Calculations with PBEsol in the unnamed plane-wave code serve to find the uniaxial strain along z at which the pressure of PtTe2 (P-3m1) equals 2.4 GPa within 0.2 GPa. Runs could be performed at -3, -2.5, -2, -1.5, -1, -0.5, +0.5, +1, +1.5, +2 and +3 % and at no other settings.

The search starts at +1.5 %, which gives −1.0 GPa. Since stretching a crystal lowers the pressure in it and the present value is too low, −0.5 % is the natural next setting. It yields 0.4 GPa. Drawn through the last two runs, a straight line meets the target at about −3.36 %. The next run is at −3 %, the nearest setting, and gives 2.5 GPa. This is close enough to the target, and three runs suffice.